Question: at which strain along [11-20] under uniaxial stress does the density of TaB2 (P6/mmm) come to 12.17 g/cm³, within 0.01 g/cm³? I answer it with PBEsol calculations in VASP. My choice is limited to 0, +1.2, +2.4 and +3.6 %.

I begin with 0 % and get 12.39 g/cm³.

The value so far is too high. Since stretching a crystal usually lowers its density, I moved to +2.4 %, which gave 12.24 g/cm³.

A linear estimate gives about +3.5 %. I take +3.6 %, the nearest setting, and get 12.17 g/cm³.

This is close enough to 12.17 g/cm³. The search ends after three runs.